## The biaxial strain in the (010) plane at which NbWCN (Pmm2) reaches a target mean nearest-neighbour distance

The aim is to find the biaxial strain in the (010) plane at which the mean nearest-neighbour distance of NbWCN (Pmm2) reaches 2.160 Å, to within 0.004 Å. This is determined from calculations with r2SCAN in the unnamed plane-wave code. The settings open to calculation are limited to -4.5, -3, -1.5 and 0 %.

A first run at 0 % yields 2.189 Å. At this stage the result is too high. It is known that stretching a crystal usually moves its atoms apart, so the search moved to −3 %, which gave 2.151 Å.

Between −3 % and 0 % the value must pass the target. At −1.5 %, in between, the result is 2.171 Å. No available setting reaches 2.160 Å within the tolerance. The adjacent settings −3 % and −1.5 % give results on either side of it. Setting −3 % is the closer, with 2.151 Å, and a linear estimate between the two gives about −2.3 %.